The question here is the share of Sn replaced by Ti at which SnO2 (rutile) attains a volume per atom of 11.670 Å³, within 0.080 Å³, and it is answered by calculations with r2SCAN in the unnamed plane-wave code. Runs could be performed at 0, 25, 50, 75 and 100 % and at no other settings.

A first calculation at 75 % gives 10.836 Å³. This is too low, and one run does not show which way to go, so a second run is made at 100 %. It gives 10.402 Å³. On a straight line through the two latest results, the target falls at about 27 %, and the run at 25 %, the nearest available setting, gives 11.681 Å³. Since this is within the tolerance of the target value, the search was complete after three runs.